## Searching crystals that contain aluminium for a given longitudinal speed of sound

Here the aim is to find, among 10 crystals that contain aluminium, one with a longitudinal speed of sound of 5.8 km/s, within 0.1 km/s. The calculations use PBEsol in Quantum ESPRESSO 7.5 and cover one candidate at a time. Earlier calculations give the mean nearest-neighbour distance for every candidate. They are listed below.

| candidate | structure | mean nearest-neighbour distance (Å) |
|---|---|---|
| YSc2Al3N6 | C2/m | 2.05 |
| HgAl2Se4 | I-4 | 2.44 |
| AlH3 | R-3c | 1.72 |
| Li2AlAg | F-43m | 2.70 |
| YAl2InN4 | I-4 | 1.98 |
| ScAlPd2 | Heusler | 2.73 |
| GaAlN2 | R3m | 1.91 |
| AlAs | zinc blende | 2.46 |
| LaAlGe | I4_1md | 2.73 |
| AlNiCu | P3m1 | 2.46 |

Among crystals that contain aluminium, the mean nearest-neighbour distance and the longitudinal speed of sound mostly move in opposite directions. So a larger mean nearest-neighbour distance points to a lower longitudinal speed of sound. This guides the next choice.

The search begins with YSc2Al3N6, which gives 9.4 km/s. This is too high. So the next candidate should have a larger mean nearest-neighbour distance. It is LaAlGe, with a mean nearest-neighbour distance of 2.73 Å. It gives 5.1 km/s. A linear estimate from the last two results places the target near a mean nearest-neighbour distance of 2.62 Å. The closest remaining candidate is Li2AlAg (2.70 Å). It gives 4.9 km/s. For Li2AlAg, the value moved away from the target, against the rule. The mean nearest-neighbour distance alone does not decide the result. The search continues. Next is AlAs, whose mean nearest-neighbour distance of 2.46 Å is smaller. Its result is 5.8 km/s. This is the crystal that was looked for. The search ends here.